For MoS2 (P6_3/mmc), a band gap of 0.43 eV is targeted, with a tolerance of 0.03 eV. The biaxial strain in the (0001) plane is varied, and each setting is calculated with optB88-vdW in CP2K 2026.2. Runs could be carried out at -1.5, 0, +1.5 and +3 % and at no other setting.

At 0 %, the result is 0.89 eV. Since the value is too high and one run gives no direction, the next run is at +1.5 %. It yields 0.68 eV.

Following a straight line through the two latest results, the target should lie near +3.3 %. The run is made at +3 % and yields 0.43 eV. This value is within the tolerance. The search ends after three runs.